**MnCdGeO4 (Imma): setting the density by means of the biaxial strain in the (001) plane**

Which biaxial strain in the (001) plane brings the density of MnCdGeO4 (Imma) to 5.759 g/cm³, within 0.009 g/cm³, was established by successive MACE-MPA-0 calculations with MACE. Calculations are available only at -1.2, 0, +1.2 and +2.4 %, so the search is confined to these settings.

A first run at +1.2 % produces 5.637 g/cm³. Because stretching a crystal usually lowers its density, a result that is too low points to the side of the range where -1.2 % lies, and the run at that setting gave 5.762 g/cm³. This lies within the tolerance, and the search ended there.